A crystal with a bulk modulus of 39 GPa (tolerance 1 GPa) is sought among 12 crystals that contain arsenic. Each candidate is calculated in turn, using SevenNet-0 in SevenNet 0.13.0. The table below lists the mean nearest-neighbour distance for each candidate, as obtained in earlier calculations.

```
candidate	mean nearest-neighbour distance (Å)
Ga3InSb2As2 (Cmm2)	2.5913
Cd2AsI (P3m1)	2.7152
Al4Sb3As (R3m)	2.6045
Y4ZnAs4O (P-43m)	2.3340
AlGa2SbAs2 (Imm2)	2.5248
Li2Fe2AsP (P4mm)	2.3922
Ga5InAs6 (R3)	2.5054
In3SbAsN (P3m1)	2.4608
AlBSbAs (Pm)	2.2564
In3SbAs2 (P3m1)	2.7040
GaAl3As4 (Pmm2)	2.4781
In4Sb2AsP (R3m)	2.6910
```

In earlier results for crystals that contain arsenic, the bulk modulus is mostly lower where the mean nearest-neighbour distance is larger. This was taken as a guide for the search among crystals that contain arsenic.

The first candidate is Al4Sb3As. Its bulk modulus comes out as 52 GPa. Above target, hence a candidate with a larger mean nearest-neighbour distance: Cd2AsI (mean nearest-neighbour distance 2.7152 Å) gives 17 GPa. A straight line through the last two results puts the target at a mean nearest-neighbour distance of about 2.6456 Å. Of those left, In4Sb2AsP comes nearest (2.6910 Å) and gives 39 GPa. With this result the search ends, since this crystal is the one being looked for.